The task is to find the biaxial strain in the (010) plane at which ScAl2GaN4 (Pm) has a maximum zone-centre phonon frequency without LO shift of 670.56 cm⁻¹, within 2.00 cm⁻¹. Calculations with PBEsol, run in the unnamed code, provide the answer. The available runs cover 0, +1.5, +3 and +4.5 % and nothing in between.

The search opens at 0 %, where the result is 712.81 cm⁻¹.
An extreme setting was tried first, and the result was too high. The settings on the far side of it do not exist, so the search turns to +1.5 %. This run gives 699.92 cm⁻¹.
Drawing a straight line through the last two points puts the target near +4.9 %. The closest setting we can use is +4.5 %, and it yields 671.81 cm⁻¹.
This result falls inside the tolerance, and the search stops here.

Here are all the runs from this search, in the order they were carried out.

| strain (%) | max. phonon at Γ, no LO shift (cm⁻¹) |
|---|---|
| 0 | 712.81 |
| 1.5 | 699.92 |
| 4.5 | 671.81 |